Locating the pressure at which Li6BrF5 (P2/m) reaches the wanted minimum direct gap

This search fixes the pressure for which Li6BrF5 (P2/m) reaches a minimum direct gap of 3.3 eV, give or take 0.1 eV. Calculations: rev-vdW-DF2, CP2K 2026.2. Before these calculations, another method, PBE, relaxes the crystal structures. We can run the calculations only at 0, 2, 4 and 6 GPa.

First run at 0 GPa: 3.0 eV. The first run sits at an end of the available settings and comes out too low. That leaves settings on one side only. Next is 4 GPa, which gives 3.5 eV. We fit a straight line to the last two runs, which hits the target near 2.4 GPa. The run at 2 GPa, closest to that, gives 3.3 eV. The value is close enough to 3.3 eV, so the search closes after three runs.

Here are the runs from this entry, in the order they ran.

| pressure (GPa) | minimum direct gap (eV) |
|---|---|
| 0 | 3.0 |
| 4 | 3.5 |
| 2 | 3.3 |